Sought: one of 8 crystals of space group Cm with an effective hole mass of 0.232 mₑ, within 0.020 mₑ. Candidates are calculated one at a time with LAK in VASP 6.6.1. The crystal structures had been relaxed with r2SCAN before these calculations. The table gives the band gap of every candidate from earlier calculations.

| candidate | band gap (eV) |
|---|---|
| PbSb2S3O3 | 2.54 |
| Ga5SbAs3P | 1.17 |
| Al5SbAs3P | 1.56 |
| In4BP5 | 0.84 |
| Cd2PbTe2Se | 1.58 |
| In5SbAs3P | 0.43 |
| Si4Ge5Sn | 0.80 |
| MgCd4HgSeS5 | 1.74 |

For crystals of space group Cm, earlier results link a larger band gap to a larger effective hole mass in most cases. The choice follows this rule.

The search starts with Cd2PbTe2Se, which gives 0.554 mₑ.

This is too high, so the next candidate has a smaller band gap: In4BP5, with 0.84 eV. It gives 0.218 mₑ.

This meets the target within the tolerance, so the search ends here with this crystal.